The aim is to find the share of Zn replaced by Li at which ZnCu (CsCl type) has a lattice parameter a of 2.9229 Å to within 0.0005 Å, using r2SCAN in VASP. Only 0, 6.25, 12.5 and 25 % can be used as settings for the runs.

Starting at 12.5 %, we obtain 2.9202 Å.
Too low, but a single run gives no direction, so we added a run at 25 %. It gives 2.9129 Å.
Drawing a straight line through the last two results suggests about 7.9 %. The nearest setting we can use is 6.25 %, giving 2.9212 Å.
Linearly, the target should lie near 2.4 %. The closest setting available is 0 %, and it gives 2.9231 Å.
That is within the tolerance of the target, so the search stops here.